Searching crystals that contain gallium for a target formation energy

This search asks which of 11 crystals that contain gallium reaches a formation energy of -0.23 eV/atom, within 0.02 eV/atom. The formation energy is computed for a single candidate at each step, with PET-OMat-S in UPET 0.3.1.

From earlier calculations we already know the mean nearest-neighbour distance of each candidate:

| candidate | mean nearest-neighbour distance (Å) |
|---|---|
| Ga2InP3 (Imm2) | 2.412 |
| ThGa4Co (Cmcm) | 2.579 |
| Mn2AlGa (Pmmm) | 2.626 |
| Al3Ga2InAs6 (P1) | 2.493 |
| AlGa7Sb8 (P-4m2) | 2.692 |
| Al4GaSb5 (Imm2) | 2.695 |
| Al3Ga2P5 (R3m) | 2.383 |
| Nb3Ga2 (P4/mbm) | 2.594 |
| AlGaTeS2 (Pmm2) | 2.365 |
| V3Mn3Ga2N2 (P-4m2) | 2.083 |
| YGa9In2N12 (P1) | 1.986 |

Earlier results for crystals that contain gallium show that those with a larger mean nearest-neighbour distance mostly have a higher formation energy. We use this to guide the choice.

1. The search begins with ThGa4Co, which gives -0.48 eV/atom.
2. That is too low, so the next candidate should have a larger mean nearest-neighbour distance: AlGa7Sb8, with 2.692 Å. It gives -0.14 eV/atom.
3. We need to come down, so we try a smaller mean nearest-neighbour distance: Nb3Ga2 at 2.594 Å, which gives -0.36 eV/atom.
4. The last two results, joined by a straight line, call for a mean nearest-neighbour distance of about 2.652 Å. We take Mn2AlGa, the nearest remaining match at 2.626 Å, and get -0.23 eV/atom.

With this result within the tolerance, we have found our crystal after four runs in total.